## Biaxial strain in the (110) plane as a control on the density of KNbO3 (cubic perovskite)

We want the density of KNbO3 (cubic perovskite) at 4.64 g/cm³, within 0.01 g/cm³. Calculations with SevenNet-0+D3(BJ) in SevenNet tell us which biaxial strain in the (110) plane achieves this. We restrict the search to -2.25, -1.5, -0.75 and 0 %, since these are the only settings at which a run is possible.

At -2.25 %, our first run yields 4.68 g/cm³. The last value is too high, and stretching a crystal usually lowers its density. So we step to -0.75 %, where the calculation returns 4.59 g/cm³. We fit a straight line to the last two runs and read off about -1.58 %. The run at -1.5 %, nearest to that, gives 4.64 g/cm³. This result meets the target within the tolerance, and the search ends.